Which of 12 crystals that contain germanium has a longitudinal speed of sound of 5.049 km/s, within 0.100 km/s? We calculate the longitudinal speed of sound of one candidate at a time with PET-OMat-S in UPET. The mean atomic mass of every candidate is already known, as the table below lists.

```
candidate    structure  mean atomic mass (u)
Ti3GeO8             C2                 28.69
Ge4TeSe2S5          Cm                 61.36
VWSi3Ge           P4mm                 65.28
CoCu2GeTe4       I-42m                 96.13
CoNi2PtGe4          Pm                 82.74
Ta3GeN            Cmcm                125.90
Si2GeSn3N8          Pm                 42.64
Sr4Ca4GeSn3         Pm                 78.30
Mn2AlCo4Ge      P4/mmm                 55.65
Ge11Pb5           P3m1                114.68
Si3GeSn2            Cm                 65.72
MnFe6Ge         P4/mmm                 57.83
```

In earlier results for crystals that contain germanium, candidates whose mean atomic mass is higher mostly have a longitudinal speed of sound that is lower. This guides which one the search tries.

First up is Sr4Ca4GeSn3, yielding 3.705 km/s. That is too low, so we pick a crystal with a lower mean atomic mass: Mn2AlCo4Ge, with 55.65 u. It gives 6.705 km/s. Drawing a straight line through the latest two points, we expect the target at a mean atomic mass of about 68.15 u. Si3GeSn2, with 65.72 u, is the nearest choice and returns 5.074 km/s. That matches the target of 5.049 km/s, and the search ends after three runs.